## Tuning the density of states near the Fermi level of YB6 (Pm-3m) by share of B replaced by C

At which share of B replaced by C does the density of states near the Fermi level of YB6 (Pm-3m) come to 0.127 states/eV per atom, within 0.003 states/eV per atom? Calculations with LDA in CP2K answer this. The structures used here come from an earlier relaxation with r2SCAN. Runs are available only at the following settings: 0, 4.17, 8.33 and 16.67 %.

At 8.33 %, the starting point, the result is 0.170 states/eV per atom.

The value is above the target, and a single run cannot tell the direction. A second run at 4.17 % gives 0.129 states/eV per atom. That falls within the tolerance, which completes the search in two runs.